# TiO2 (rutile): determination of the uniaxial strain along z required for a specified pressure

We require the uniaxial strain along z that brings the pressure of TiO2 (rutile) to 3.00 GPa (tolerance 0.30 GPa). Runs were made with the unnamed plane-wave code at the PBE level. Runs are limited to -3, -2.4, -1.2 and -0.6 %, and no intermediate settings are available.

A first calculation at -2.4 % yields 6.56 GPa. With the current result too high, the search moves to -0.6 %, because stretching a crystal lowers the pressure in it. The new value is 1.57 GPa. A straight line through the last two runs suggests -1.12 %. The nearest setting that can be used is -1.2 %, giving 3.18 GPa. That is close enough to the target, and the search stops at this point.

The table below lists each run in turn, from first to last.

| strain (%) | pressure (GPa) |
|---|---|
| -2.4 | 6.56 |
| -0.6 | 1.57 |
| -1.2 | 3.18 |